A crystal with an ionisation energy of 6.92 eV, within a tolerance of 0.10 eV, is sought among 10 films with (001) faces. Calculations are performed one crystal at a time, with PBEsol in GPAW 26.7.0.

Earlier calculations provide the band gap for every candidate, as shown below.

\begin{tabular}{lrrr}
\hline
candidate & crystal structure & film & band gap (eV) \\
\hline
Ca3AsN(001) & Pnma & 10.0 Å & 0.5 \\
K3SbS4(001) & I-43m & 7.7 Å & 2.2 \\
ZnP2(001) & P4\_12\_12 & 18.4 Å & 1.3 \\
ScTaO4(001) & P2\_1 & 5.1 Å & 3.2 \\
NaBH4(001) & P4\_2/nmc & 14.5 Å & 5.8 \\
Al2Ge2O7(001) & C2/c & 13.7 Å & 3.2 \\
Si(001) & diamond & 8.2 Å, H-capped & 1.4 \\
Ba2SnO4(001) & – & 13 Å, Ba at the surface & 2.5 \\
WPbO4(001) & I4\_1/a & 8.9 Å & 2.9 \\
BaCl2(001) & Pnma & 9.4 Å & 5.3 \\
\hline
\end{tabular}

In earlier results for films with (001) faces, the band gap and the ionisation energy mostly rise together: a larger band gap goes with a higher ionisation energy. This trend is used in selecting the next candidate. Starting with ScTaO4(001), a value of 4.60 eV was obtained. As the last result is too low, BaCl2(001), with a larger band gap (5.3 eV), was calculated next and gave 6.85 eV. This crystal reproduces 6.92 eV within the tolerance and is therefore the one that was looked for.